For MnAlCo2 (Heusler), the biaxial strain in the (001) plane is sought at which the strain normal to the plane equals 0.87 % to within 0.20 %. The strain normal to the plane is calculated with PBEsol using GPAW. It should be recorded that runs were possible at -1.5, -0.75, +0.75 and +1.5 % and at no other settings.

At +0.75 %, the result was -0.87 %. It is known that a crystal that is stretched in a plane usually gets thinner across it. As the present value is too low, the search moved to -1.5 %, which gave 1.92 %.

A straight line through the last two runs reaches the target at about -0.65 %. The nearest available setting, -0.75 %, gave 0.94 %. This result falls within the accepted tolerance around the target of 0.87 %. No further setting was tested.

All runs mentioned so far are summarised below, in the order they were made.

| strain (%) | normal strain (%) |
|---|---|
| 0.75 | -0.87 |
| -1.5 | 1.92 |
| -0.75 | 0.94 |